### The biaxial strain in the (010) plane that gives AlGa3O6 (Cm) a chosen mean nearest-neighbour distance

For AlGa3O6 (Cm), the mean nearest-neighbour distance depends on biaxial strain in the (010) plane. The aim is a value of 1.8664 Å, within 0.0010 Å. The calculations are done with PBEsol in VASP 6.6.1. The settings at which a calculation may be performed are restricted to -1, 0, +1 and +2 %.

At −1 %, the first run yields 1.8473 Å. So far the result was too low. It is known that stretching a crystal usually moves its atoms apart. That pointed to +1 % as the next setting. The run gave 1.8661 Å. The target is met within the tolerance. That ends the search after two runs.